### Finding the pressure that gives TiTaC2 (P4/mmm) a chosen mean nearest-neighbour distance

Problem: find the pressure for which the calculated mean nearest-neighbour distance of TiTaC2 (P4/mmm) lies within 0.0020 Å of 2.1748 Å. Method: MACE-MPA-0, in MACE 0.3.16. Only the following settings are available for runs: 0, 5, 10 and 15 GPa.

At 0 GPa, the starting point, the result is 2.1949 Å. At this stage the value is too high. Physics helps with the next step: pressure usually brings the atoms closer together. We therefore choose 5 GPa, which gives 2.1840 Å.

If the value changes linearly, the target lies at about 9.2 GPa. So we take 10 GPa, the nearest setting, and find 2.1739 Å. Since this is within the tolerance, the search is finished after three runs.